Which of 14 crystals that contain germanium has a minimum direct gap of 2.6 eV, within 0.1 eV? The minimum direct gap is calculated with SCAN in GPAW, one candidate at a time. The crystal structures were relaxed beforehand with r2SCAN, a different method from the one used for these values.

We already have the mean atomic mass for all candidates, as listed here.

```
candidate	structure	mean atomic mass (u)
Ge3Sn2Te3S2	Cm	90
YTaSiGeO8	I-4m2	42
Si3Ge	P3m1	39
ZrSi2Ge2C	Imm2	51
SiGe3	P-4m2	61
Ge6Te3Se2S	C2/m	84
Si2GeO6	C2	25
Si5Ge3	Cmm2	45
MgGeO2	R-3m	32
HfGe3O8	C2/m	44
SiGe7	P-43m	67
GeO2	P6_222	35
MgGeN2	R-3m	31
HfGe3O8	P2/m	44
```

In previous results for crystals that contain germanium, the minimum direct gap is mostly smaller when the mean atomic mass is higher. That trend guides which candidate to try.

First calculated: YTaSiGeO8, giving 4.0 eV. That is above the target, so the next candidate has a higher mean atomic mass: SiGe3, at 61 u. It gives 0.8 eV. The linear estimate from the last two results is a mean atomic mass of about 50 u. The closest remaining candidate is ZrSi2Ge2C (51 u). It gives 0.4 eV. ZrSi2Ge2C does not follow the rule of thumb: its result is further from the target. Other factors besides mean atomic mass play a part, so we go on. Since the value lies below the target, we take HfGe3O8 (C2/m), whose mean atomic mass is lower at 44 u. Its result is 2.6 eV. The result is within the tolerance. This is the crystal we were searching for.